For Ti2RuMo2 (I4/mmm), the task is to find the strain along [100] under uniaxial stress at which the transverse strain comes to 0.57 %, give or take 0.05 %. The runs were done with PBEsol in VASP 6.6.1. One thing to be aware of is that the setting cannot be varied freely. Runs are possible at -2.4, -1.2, +1.2 and +2.4 % and at no other values.

A first run at +1.2 % gives -0.26 %. The current result is too low, and a crystal that is stretched in one direction usually shrinks across it. Putting those two together, the next setting to try was -1.2 %. It gave 0.27 %.

If the value changed linearly, the target would be reached near -2.6 %. So the next run is at -2.4 %, the nearest setting available, giving 0.56 %. Since this is within the tolerance, the search is finished, with three runs in total.